Finding a wanted formation energy among crystals that contain strontium

This search asks which of 16 crystals that contain strontium reaches a formation energy of -0.956 eV/atom, within 0.100 eV/atom. The formation energy is computed for a single candidate at each step, with PBEsol in VASP 6.6.1.

The table below lists the volume per atom for every candidate, taken from earlier calculations.

```
candidate      structure  volume per atom (Å³)
Ba3SrLi4P4          C2/m                 23.90
SrHfBi2Sb2          Aem2                 29.22
Sr2TaAlS6           C2/m                 21.02
Sr4ZrHf3O12         P4/m                 13.51
SrHf2PbO6         P4/nbm                 13.54
Ba3SrTa2O9         P-3m1                 15.45
SrTiO3               R3c                 11.83
Sr2ZnAs2          I4/mmm                 31.00
Sr2ZrNbO6           P4/m                 13.32
SrCaNb2O6          Fm-3m                 12.79
SrCaHfTaO6           I-4                 12.84
SrMgSi            P4/nmm                 25.19
SrPbO3              P3m1                 14.80
Sr2ScReO6          Fm-3m                 12.78
Sr4MgCdSi4O14        P-4                 14.27
SrAg5             P6/mmm                 20.85
```

Earlier results for crystals that contain strontium show that those with a larger volume per atom mostly have a higher formation energy. We use this to guide the choice.

Our first calculation is for Sr2ZnAs2, and it gives a formation energy of -0.818 eV/atom. That is too high, so the next candidate should have a smaller volume per atom: SrHfBi2Sb2, with 29.22 Å³. It gives -0.318 eV/atom. Against expectation, SrHfBi2Sb2 ends up further from the target. The volume per atom is only part of the picture, and the search continues. Since the result is above the target, we pick a crystal with a smaller volume per atom, namely SrMgSi (25.19 Å³). It gives -0.429 eV/atom. We need to come down, so we try a smaller volume per atom: Sr2TaAlS6 at 21.02 Å³, which gives -1.422 eV/atom. A linear estimate from the last two results points to a volume per atom near 22.98 Å³. Among those left, Ba3SrLi4P4 is closest with 23.90 Å³, and its result is -0.958 eV/atom. This is close enough, so the search ends with this crystal after five runs.